At what pressure does GeO2 (rutile) reach a minimum direct gap of 2.537 eV, within 0.040 eV? To find out, I run calculations with LDA in Quantum ESPRESSO 7.5. The setup allows runs at 0, 4, 8, 12 and 16 GPa, with no settings in between or beyond these.

Starting at 0 GPa, the calculation gives 1.970 eV.
The starting point was the extreme setting, and the value it produced was too low. Because no setting lies further out, the remaining candidates are all on one side. Running 4 GPa gives 2.173 eV.
From the last two runs, a linear estimate gives 11.2 GPa. The closest setting available is 12 GPa, and it gives 2.559 eV.
This lies within the tolerance of the target, so the search ends here.